Among 11 crystals of the Cu3Au type, we look for one with a lattice parameter a of 3.6004 Å within 0.0100 Å. MS-B86bl calculations in VASP 6.6.1 handle one candidate after the other.

The mean atomic mass is available in advance for every candidate and appears in the table below.

| candidate | mean atomic mass (u) |
|---|---|
| NbFe3 | 65.1 |
| Al3Pt | 69.0 |
| Fe3Mo | 65.9 |
| TaFe3 | 87.1 |
| VMn3 | 53.9 |
| TiIr3 | 156.1 |
| Co3Pt | 93.0 |
| PtRu3 | 124.6 |
| Fe3Pt | 90.7 |
| VCo3 | 56.9 |
| VRu3 | 88.5 |

For crystals of the Cu3Au type, earlier results link a higher mean atomic mass to a larger lattice parameter a in most cases, and the choice of the next candidate follows this trend.

The first candidate is VMn3, with a lattice parameter a of 3.5504 Å.

That is too low, so the next candidate has a higher mean atomic mass: Fe3Mo, at 65.9 u. It gives 3.5977 Å.

With this result inside the tolerance, the search is complete.